Picking a crystal by band gap from among crystals of space group I-42d

Let's find a crystal among 12 crystals of space group I-42d whose band gap is 2.8 eV, within 0.1 eV. We run GPAW with PBE0@PBE on one candidate at a time. The geometry of each crystal comes from an earlier relaxation with PBE. The table below gives the mean atomic mass of each candidate, which we know in advance.

```
candidate  mean atomic mass (u)
SiO2                      20.03
BeSiN2                    16.28
MgSiN2                    20.10
SnSe2                     92.22
GaAgTe2                  108.20
AgBS2                     45.70
LiAgF2                    38.20
ZnBeO2                    26.60
SnS2                      60.94
Zn2SiO4                   31.83
GaInN2                    53.14
Hf2GeN4                   69.38
```

Earlier results for crystals of space group I-42d show that those with a higher mean atomic mass mostly have a smaller band gap, and we use this to guide the choice. First up is LiAgF2, with a band gap of 4.0 eV. The result exceeds the target. The next choice, SnS2, has a higher mean atomic mass of 60.94 u and gives 3.5 eV. If we draw a straight line through the last two points, the target sits near a mean atomic mass of 92.78 u. The nearest remaining candidate is SnSe2, at 92.22 u, which gives 2.8 eV. So this crystal is the one we wanted, and we are done.